We search 8 crystals of space group P-4m2 that contain phosphorus for a minimum direct gap of 2.129 eV within 0.070 eV, running PBE0 in PySCF on one candidate after another. We relax all structures with PBE before these calculations.

The mean atomic mass is known beforehand for each candidate:

```
candidate   mean atomic mass (u)
Al2SbP                      51.7
AlInP2                      50.9
In2AsP                      83.9
Al3GaSb2P2                  57.0
GaInP2                      61.6
GaAlP2                      39.7
Al2AsP                      40.0
Ga2SbP                      73.0
```

Within crystals of space group P-4m2 that contain phosphorus, a higher mean atomic mass mostly means a smaller minimum direct gap, as earlier results show. This trend steers the selection.

The first candidate is In2AsP, with a minimum direct gap of 1.120 eV.

The value undershoots, so we select GaInP2, whose mean atomic mass of 61.6 u is lower. This gives 2.149 eV.

The result lies within the tolerance, so this is the crystal we look for, found after two runs.